Which of 15 point defects in crystals that contain cadmium has a change in volume per atom of −4.573 %, within 0.200 %? The change in volume per atom is calculated for one candidate at a time with HSE06 in the unnamed code.

The table lists the distance to the site's neighbours of every candidate, taken from earlier calculations.

```
candidate    crystal structure                      defect  mean distance to neighbours (Å)
Mg2CdSeS2               Cmc2_1  Au-doped, cell of 36 atoms                            2.569
CdTe                  wurtzite  Cu-doped, cell of 36 atoms                            2.627
Cd2Sn2Sb3P                  C2                    8.33% Bi                            2.971
BeCdGe2As4                 I-4  Ga-doped, cell of 40 atoms                            2.474
CdSnO3                    Pnma  Bi-doped, cell of 40 atoms                            2.167
MgCd5S6                   P3m1  As-doped, cell of 36 atoms                            2.603
ZnCd5Se2S4                  Cm  Cl-doped, cell of 24 atoms                            2.768
Cd3Hg2SeS4               I-4m2  Zn-doped, cell of 30 atoms                            2.379
CdSe                  wurtzite  Hg-doped, cell of 36 atoms                            2.675
CdCu2GeS4               Pmn2_1  Ag-doped, cell of 32 atoms                            2.543
CdGeP2                   I-42d  Te-doped, cell of 40 atoms                            2.773
CdCuAgSiTe4                I-4                    12.5% Pb                            3.068
ZnCdSi2As4                 I-4  Au-doped, cell of 64 atoms                            2.539
CdAg2GeTe4               I-42m  Ga-doped, cell of 32 atoms                            2.633
In2CdO4                 spinel                      25% Ga                            2.040
```

The choice follows a trend seen in earlier results for point defects in crystals that contain cadmium: where the distance to the site's neighbours is larger, the change in volume per atom is mostly larger.

The search starts with CdCuAgSiTe4 with 12.5% Pb, which gives 2.519 %.

Too high. The next choice is Bi-doped CdSnO3, whose distance to the site's neighbours is smaller at 2.167 Å. It yields 2.037 %.

The value is above the target, so In2CdO4 with 25% Ga comes next. Its distance to the site's neighbours, 2.040 Å, is smaller, and its result is −4.659 %.

It matches the target of −4.573 %. Search complete after three runs.